For ZnGeO3 (C2/c), the strain along [001] under uniaxial stress is sought at which the band gap equals 4.28 eV within 0.01 eV. All runs use mBJ in VASP. Relaxed structures served as input, obtained beforehand with PBE. Calculations are available only at the following settings: 0, +1.2, +2.4 and +3.6 %.

The first run, at +2.4 %, gives 4.12 eV.
This is too low. A single run does not show which way to go, so a second run is made at +1.2 %. It gives 4.08 eV.
The direction was wrong. At +3.6 %, on the other side, the result is 4.28 eV.
The search is complete after three runs, since the result lies within the tolerance.